**Identifying, among crystals of four elements, a crystal of given maximum zone-centre phonon frequency without LO shift**

Among 10 crystals of four elements, one with a maximum zone-centre phonon frequency without LO shift of 787 cm⁻¹ to within 20 cm⁻¹ is sought. Candidates are calculated one after another, using r2SCAN in the unnamed plane-wave code.

Values of volume per atom for the candidates, as obtained in earlier calculations, are collected below.

```
candidate    structure  volume per atom (Å³)
Ca2H3NO6         P-62m                  9.64
MgZn3Te2Se2       P3m1                 26.69
KMg2InS4         I-42m                 25.19
Al2In2CoAu        R-3m                 19.35
InCu2BSe4          I-4                 20.59
SrTi2PbO6         P4mm                 12.19
Sc2GaInN4         P3m1                 13.91
HfWCN             P3m1                 11.18
ZnGaCuSe3           Cm                 22.15
MgCdPb2N4          I-4                 16.05
```

Within crystals of four elements, earlier results associate a larger volume per atom mostly with a lower maximum zone-centre phonon frequency without LO shift, which guides the choice.

The first calculation, for InCu2BSe4, gives 518 cm⁻¹. The result is too low. The next candidate therefore has a smaller volume per atom: Al2In2CoAu, at 19.35 Å³, which gives 344 cm⁻¹. The value for Al2In2CoAu runs counter to the rule of thumb and moves away from the target. Factors other than the volume per atom evidently contribute, and further candidates are examined. As the result lies below the target, MgCdPb2N4 is chosen next for its smaller volume per atom of 16.05 Å³. It yields 544 cm⁻¹. A straight line through the last two results places the target at a volume per atom of about 12.04 Å³. Of the remaining candidates, SrTi2PbO6 comes closest, at 12.19 Å³, and gives 788 cm⁻¹. With this result the target of 787 cm⁻¹ is met within the tolerance, and the search among the crystals ends here.